# Biaxial strain in the (0001) plane and the strain normal to the plane of Al2GaAs3 (P3m1)

This section determines the biaxial strain in the (0001) plane at which the strain normal to the plane of Al2GaAs3 (P3m1) reaches 0.6 %, within 0.1 %, using PBEsol calculations in VASP. Runs can be carried out at -2.4, -1.2, +1.2 and +2.4 %, and at no other setting.

A first calculation at +1.2 % yields -0.6 %.

The value obtained so far is too low. Since a crystal that is stretched in a plane usually gets thinner across it, the next run uses -2.4 %, which gives 1.3 %.

Following a straight line through the two latest results leads to about -1.1 %. The nearest setting, -1.2 %, produces 0.6 %.

This is within the tolerance, and the search ends after three runs.